The task is to find, among 11 films with (001) faces, a crystal whose surface energy is 1.28 J/m² within 0.06 J/m². Each candidate is calculated in turn with MACE-MPA-0+D3(BJ), using MACE 0.3.16. Before the search, the mean nearest-neighbour distance of each candidate is known from previous calculations, as listed below.

```
candidate      crystal structure    film  mean nearest-neighbour distance (Å)
LiMgN(001)                  Pnma  10.0 Å                               2.0205
Cd2P3I(001)                 C2/c  14.7 Å                               2.4761
InS(001)                    Pnnm   7.9 Å                               2.5551
SiGeO4(001)               P2_1/c   7.0 Å                               1.7148
ZrO2(001)                 P2_1/c  10.4 Å                               2.0278
Na2Be2O3(001)             P2_1/c   4.9 Å                               1.7729
TaInO4(001)                 P2/c  10.3 Å                               1.9559
LaScO3(001)                 Pnma   5.6 Å                               2.0967
NaSbO2(001)                 C2/c   8.7 Å                               2.0620
HfTiO4(001)                 P2/c   7.7 Å                               1.9599
GeO2(001)                 rutile   4.3 Å                               1.8081
```

Earlier results for films with (001) faces show that those with a larger mean nearest-neighbour distance mostly have a lower surface energy. This guides the choice of the next candidate. Starting with TaInO4(001), the surface energy comes out as 1.53 J/m². This is too high, so the next candidate has a larger mean nearest-neighbour distance: NaSbO2(001), at 2.0620 Å. It gives 0.64 J/m². Joining the last two results by a straight line gives a mean nearest-neighbour distance of about 1.9857 Å. Among those left, HfTiO4(001), at 1.9599 Å, is nearest. Its result is 1.32 J/m². That meets the tolerance. The search ends here after three runs.